At what biaxial strain in the (001) plane does the mean nearest-neighbour distance of ZrTiGe (Cmcm) reach 2.6826 Å, to within 0.0040 Å? We answer this with calculations using RPBE in the unnamed code. We are restricted to the settings -2.4, -1.2, 0, +1.2 and +2.4 %, and no other runs can be performed.

Starting at 0 %, we find 2.7054 Å. So far the value is too high. Since stretching a crystal usually moves its atoms apart, the next setting should lie on the side that corrects this, and we therefore try -1.2 %, which gives 2.6839 Å. This is within the tolerance of the target, so the search ends here.